**Tuning the volume per atom of AlIn3O6 (R3) through the biaxial strain in the (0001) plane**

Which biaxial strain in the (0001) plane brings the volume per atom of AlIn3O6 (R3) to 11.242 Å³, within 0.020 Å³? PBEsol calculations in the unnamed code give the answer. Runs are possible only at -3.6, -2.4, -1.2 and 0 %.

The first run, at 0 %, gives 11.543 Å³.

Stretching a crystal usually gives it more volume. With the current value too high, the next setting is -1.2 %, which yields 11.395 Å³.

A straight line through the last two runs reaches the target at about -2.4 %. The nearest available setting, -2.4 %, gives 11.249 Å³.

The result is within tolerance, which ends the search after three runs.